Matching a desired effective electron mass among crystals of space group R3m

One of 10 crystals of space group R3m is wanted with an effective electron mass of 0.198 mₑ, within 0.020 mₑ. Candidates are calculated one at a time with PBE+D3, using SIESTA 5.4.2. Earlier calculations already provide the minimum direct gap of each candidate, listed in the table below.

| candidate | minimum direct gap (eV) |
|---|---|
| GaInS2 | 0.883 |
| MgZnSe2 | 1.799 |
| Ga2In3AsP4 | 0.410 |
| Al5As3P2 | 2.196 |
| SiC | 2.939 |
| BaCaBr2F2 | 5.011 |
| MgHgS2 | 0.932 |
| NaAgBrCl | 2.560 |
| Mg2PI | 1.174 |
| BaCaCl2F2 | 5.985 |

Earlier results for crystals of space group R3m offer a useful guide: among them, a larger minimum direct gap mostly goes with a larger effective electron mass. That pattern shapes the choice of which candidate to try.

The calculation begins with Al5As3P2 and returns 0.324 mₑ.

Being too high, the result points towards a smaller minimum direct gap, so MgHgS2 is tried next. Its minimum direct gap is 0.932 eV, and it yields 0.117 mₑ.

Following a straight line through the last two points leads to a minimum direct gap of about 1.427 eV. The best match left is Mg2PI, with 1.174 eV, and the calculation returns 0.188 mₑ.

This result is close enough to the target of 0.198 mₑ, which makes this crystal the one sought.